The target is a volume per atom of 10.79 Å³ for TiO2 (I4_1/amd), with a tolerance of 0.04 Å³. Runs with PBEsol in SIESTA are made at different values of the pressure until it is met. The accessible settings are limited to 0, 4, 8 and 12 GPa.

The search begins at 0 GPa, which yields 11.35 Å³. So far the value is too high. The relevant fact is that pressure lowers the volume per atom. Accordingly, 4 GPa is tried next. Its result is 11.11 Å³.

A linear estimate based on the two most recent runs gives about 9.3 GPa. The nearest setting available is 8 GPa, and the result there is 10.87 Å³. The right direction is now known, but more is needed. The next run at 12 GPa gives 10.66 Å³. A linear interpolation between the results for 8 GPa and 12 GPa reaches the target of 10.79 Å³ at about 9.5 GPa. That point lies between two available settings. Neither of them meets the tolerance. The closest result is 10.87 Å³, for 8 GPa.